**Finding a target Young's modulus among crystals of three elements**

Which of these 13 crystals of three elements has a Young's modulus of 262.6 GPa, within 6.0 GPa? To find out, we calculate the Young's modulus candidate by candidate, with PW91 in VASP.

Earlier calculations provide the volume per atom of every candidate, which we collect here.

```
candidate         structure  volume per atom (Å³)
Na3AuO                Pm-3m                  19.6
SiSn2Pb               P-4m2                  33.8
ZrPtGe         half-Heusler                  20.0
HfSiC2                P-4m2                  13.2
Na3LiBr4              P-43m                  33.3
AlGa2Sb3              I-4m2                  30.1
ScInSe3            P6_3/mmc                  27.4
RbCdCl3    cubic perovskite                  29.4
HfPtGe         half-Heusler                  19.7
Mg2AsH               P4/mmm                  16.5
Li3AuO                Pm-3m                  12.5
GeSnO4                 Cmmm                  11.2
AlB2As3               I-4m2                  16.9
```

The choice is guided by what earlier results show for crystals of three elements. Within this group, a larger volume per atom mostly comes with a lower Young's modulus.

Our starting candidate is HfSiC2. Its Young's modulus turns out to be 122.5 GPa.

The result is below the target. We therefore choose a candidate with a smaller volume per atom, namely GeSnO4 at 11.2 Å³, and obtain 258.5 GPa.

The result lies within the tolerance, which makes this the crystal sought. No further candidates need to be checked.